Which share of Si replaced by Al gives Co2NiPtSi4 (Pm) a density of states near the Fermi level of 0.246 states/eV per atom, within 0.004 states/eV per atom? Runs with r2SCAN in VASP settle it. Calculations are limited to the settings 0, 6.25, 12.5 and 25 %.

The first run, at 12.5 %, gives 0.277 states/eV per atom. The value exceeds the target. To find the direction, a second run is made at 6.25 %. It gives 0.247 states/eV per atom. The result is close enough to 0.246 states/eV per atom, and the search ends here.